**The density of Zr2TaCo2Si3 (Cmc2_1) as a function of biaxial strain in the (001) plane**

Goal: a density of 7.94 g/cm³ for Zr2TaCo2Si3 (Cmc2_1), within 0.02 g/cm³, by choice of biaxial strain in the (001) plane. The runs are done with PET-OMat-S in UPET. The choice of settings is limited to -1.6, -0.8, 0, +0.8 and +1.6 %.

Starting at 0 % gives 7.85 g/cm³. So far the result is too low. We know that stretching a crystal usually lowers its density. This points to -1.6 % as the next setting, which gives 8.02 g/cm³. A straight line through the last two runs reaches the target at about -0.85 %. The nearest available setting is -0.8 %, which gives 7.93 g/cm³. This meets the target of 7.94 g/cm³ within the tolerance, and the search stops.